We wanted to find the biaxial strain in the (0001) plane at which MgFeO3 (R-3) had a density of 4.27 g/cm³, give or take 0.01 g/cm³. For that we ran PBE in Quantum ESPRESSO 7.5. Only the settings -2, -1, 0, +1 and +2 % are admissible for the calculations.

To begin with we ran at 0 %, and the result was 4.37 g/cm³. Since stretching a crystal usually lowers its density, and our value was too high, we went to +1 % next. It came out at 4.32 g/cm³.

We drew a straight line through the last two points, which hit the target near +2.0 %. We ran at +2 %, the closest setting we had, and got 4.27 g/cm³. That was within the tolerance, so we stopped there.